Which of 9 crystals of space group P-43m that contain oxygen has a band gap of 4.58 eV, within 0.09 eV? To find out, I calculated the band gap of the candidates one at a time with PBE in VASP 6.6.1.

The following table gives the mean nearest-neighbour distance of the candidates, taken from earlier calculations.

| candidate | mean nearest-neighbour distance (Å) |
|---|---|
| Hf4Si3GeO16 | 1.706 |
| Hf3SiO8 | 1.908 |
| KLi7O4 | 2.090 |
| NaLi7O4 | 2.039 |
| Na7LiO4 | 2.355 |
| Hf3GeO8 | 1.970 |
| Hf3SnO8 | 2.073 |
| Mg3ZnO4 | 1.992 |
| Zn4TeO3 | 2.140 |

For crystals of space group P-43m that contain oxygen, earlier results indicate that the band gap is mostly smaller where the mean nearest-neighbour distance is larger. The choice of candidates followed this.

I began with Hf3GeO8, whose band gap came out as 4.32 eV. As the value was too low, I moved to Hf3SiO8, whose mean nearest-neighbour distance of 1.908 Å is smaller. It gave 4.25 eV. This went against the rule of thumb: with Hf3SiO8, the value moved further from the target. Evidently the mean nearest-neighbour distance is not the only factor, and I continued. To bring the value up, the next crystal needed a smaller mean nearest-neighbour distance. I took Hf4Si3GeO16, with 1.706 Å, and the result was 4.59 eV. That result identifies the crystal I was looking for, and no further candidates were examined.